Locating a target mean nearest-neighbour distance among crystals of four elements

Which of the 14 crystals of four elements reaches a mean nearest-neighbour distance of 2.03 Å, within 0.03 Å? To answer this, vdW-DF-cx calculations in SIESTA are run for one candidate at a time. Each candidate's mean atomic mass, known beforehand, appears in the table below.

| candidate | structure | mean atomic mass (u) |
|---|---|---|
| Ba2BiSbS6 | C2/m | 79.8 |
| Ni2IrSi2Ge | Pm | 73.1 |
| Sr2TiTaO6 | P4/mmm | 50.0 |
| ZrTiSn2Te8 | P2/m | 116.4 |
| Al3NiIrRu | P3m1 | 72.2 |
| Ca2TaAlO6 | P4/mmm | 38.4 |
| Y2ScAlN4 | Cmmm | 38.2 |
| AlAuNCl | R3m | 68.4 |
| FeCoCuPd | Pmmm | 71.2 |
| CoNiPdPt | Pmmm | 104.8 |
| NaLaZr2O6 | Amm2 | 44.0 |
| Zn2Sn2As3P | C2 | 78.0 |
| LiLa4CuO8 | Cmmm | 53.9 |
| FePb2TeSe2 | P3m1 | 126.0 |

In earlier results for crystals of four elements, the mean nearest-neighbour distance is mostly larger where the mean atomic mass is higher. This is used to choose the next candidate.

The first candidate is Sr2TiTaO6, with a mean nearest-neighbour distance of 2.13 Å. The value lies above the target, so the search turns to a lower mean atomic mass and takes Ca2TaAlO6, at 38.4 u. This gives 2.04 Å. With this result, the crystal sought has been found.